The objective was a lattice parameter c of 8.08 Å (tolerance 0.01 Å) for Mn3FeGe4 (R3), adjusted through the pressure. Runs were done in VASP 6.6.1 with PBE. No runs could be made outside the settings 0, 2, 4 and 6 GPa.

At 0 GPa, the initial run yielded 8.18 Å.
Because pressure usually shortens the lattice parameters, and because the value so far was too high, the search continued with 4 GPa. This run gave 8.11 Å.
A linear estimate from the last two results put the target at about 5.7 GPa. The run was made at 6 GPa, the closest setting, and gave 8.08 Å.
The result met the target of 8.08 Å within the tolerance, so no further runs were made.